In this exercise I search 12 crystals of space group P-3m1 for an effective hole mass of 0.60 mₑ, within 0.06 mₑ, calculating one candidate at a time with SCAN in VASP 6.6.1. For each candidate, the minimum direct gap is known from earlier work, and I collect the values in the following table.

```json
[
  {"candidate": "CsAu3S2", "minimum direct gap (eV)": 2.41},
  {"candidate": "KAgI2", "minimum direct gap (eV)": 2.87},
  {"candidate": "LaScAl2O6", "minimum direct gap (eV)": 4.18},
  {"candidate": "Al2GaInO6", "minimum direct gap (eV)": 3.52},
  {"candidate": "LuYAl2O6", "minimum direct gap (eV)": 4.60},
  {"candidate": "LaLuAl2O6", "minimum direct gap (eV)": 4.33},
  {"candidate": "Nb2Pb4O9", "minimum direct gap (eV)": 2.86},
  {"candidate": "Al2GaInS6", "minimum direct gap (eV)": 1.54},
  {"candidate": "LaAl2BiO6", "minimum direct gap (eV)": 2.81},
  {"candidate": "Na2PtF6", "minimum direct gap (eV)": 3.05},
  {"candidate": "KAgCl2", "minimum direct gap (eV)": 3.21},
  {"candidate": "CsAu3Se2", "minimum direct gap (eV)": 2.35}
]
```

I choose the candidates using a trend from earlier results: among crystals of space group P-3m1, the effective hole mass is mostly larger where the minimum direct gap is larger.

I begin the search with Al2GaInO6 and obtain 1.50 mₑ.

The result is above the target. I therefore choose CsAu3S2, with a smaller minimum direct gap of 2.41 eV, and get 0.57 mₑ.

It matches the target of 0.60 mₑ within the tolerance, so this is the crystal I was looking for.